# Matching a wanted effective electron mass within crystals that contain cadmium

Which of 10 crystals that contain cadmium has an effective electron mass of 0.255 mₑ, within 0.006 mₑ? The effective electron mass is calculated for one candidate at a time with rSCAN in VASP 6.6.1. The calculations start from structures that were relaxed earlier with PBEsol.

Before the search begins, the band gap of each candidate is taken from earlier calculations and listed in the table that follows.

```
candidate             band gap (eV)
Be2Cd4Se3S3 (P3m1)             1.49
Zn2CdTe2Se (I-4m2)             1.34
Mg3ZnCd2Se3S3 (P31m)           2.18
MgCdSn2O6 (R3)                 2.34
CdCO3 (Pnma)                   2.89
Zn3Cd2Te5 (R3m)                1.34
Zn2In2CdO6 (R3m)               0.80
Mg2Cd4Se3S3 (P3m1)             1.66
MgZn2Cd2Te5 (Imm2)             1.64
Cd2SeS (R3m)                   1.16
```

Among crystals that contain cadmium, a larger band gap has mostly gone with a larger effective electron mass in earlier results. This trend guides the choice of candidates.

Starting with Mg3ZnCd2Se3S3, the calculated effective electron mass is 0.178 mₑ. The last result falls short of the target, so MgCdSn2O6 is calculated next, with a larger band gap of 2.34 eV. It gives 0.254 mₑ. That meets the target of 0.255 mₑ within the tolerance, and the search stops after two runs.